The aim of this part of the work was to locate the thickness of a film with (001) faces for which the band gap of KSbS2 (C2/c) equals 1.643 eV within a tolerance of 0.005 eV. The calculations were carried out with r2SCAN in VASP. Structural relaxation had been carried out separately with PBE before the properties were computed. Since runs are possible only at 5.9, 8.9, 11.9 and 14.8 Å, the answer is restricted to these values.

An initial calculation at 11.9 Å yields 1.677 eV. This value is too high, and since a single run does not show in which direction to proceed, a second calculation was performed at 8.9 Å, giving 1.680 eV. Since the change went the wrong way, the following run was placed on the opposite side, at 14.8 Å. It gives 1.645 eV. The result is thus within the tolerance, and the search concluded after three runs in total.